I looked for the biaxial strain in the (0001) plane at which ZrSiC2 (P6_3mc) has a mean nearest-neighbour distance of 1.981 Å, allowing 0.001 Å either way, and used PBEsol in GPAW for every run. Runs can be done at -2.4, -1.2, 0, +1.2 and +2.4 % and at no other setting.

At +1.2 %, the first run gave 1.979 Å.

At this point the result was too low. It is known that stretching a crystal usually moves its atoms apart, and that told me which side to search on. The next setting was +2.4 %, with a result of 1.985 Å.

This search ended without a match. +1.2 % and +2.4 % are next to each other among the available settings, and their results enclose 1.981 Å, yet both fall outside the tolerance. I record +1.2 % as the closest, with 1.979 Å. Interpolating linearly between them puts the target at about +1.6 %.